At which pressure does the change in volume per atom of TaVO5 (Pm) reach -10.8 %, within 0.6 %? Calculations with PBE in CP2K answer this. Calculations can be run at 5, 10, 15 and 20 GPa only.

The search starts at 20 GPa, with a result of -17.3 %.

Because the first run, at the end of the range, already came out too low, the search moves to the remaining side and continues with 10 GPa: -10.9 %.

That is close enough to the target, so the search stops here.